Finding the pressure that gives W (bcc) the wanted volume per atom

At which pressure does the volume per atom of W (bcc) reach 15.233 Å³, within 0.050 Å³? We answer this with PBE calculations in ABINIT. We can run the calculations only at 0, 5, 10 and 20 GPa.

We begin with 0 GPa, which gives 16.166 Å³. The current value is too high. Physics tells us that pressure lowers the volume per atom. On that basis we pick 10 GPa next and get 15.679 Å³. A straight line through the last two runs reaches the target at about 19.2 GPa. The nearest available setting is 20 GPa, which gives 15.256 Å³. This meets the target of 15.233 Å³ within the tolerance, which ends the search after three runs.

All runs from this page appear in the following table in the order in which they were made.

```
pressure (GPa)  volume per atom (Å³)
0                             16.166
10                            15.679
20                            15.256
```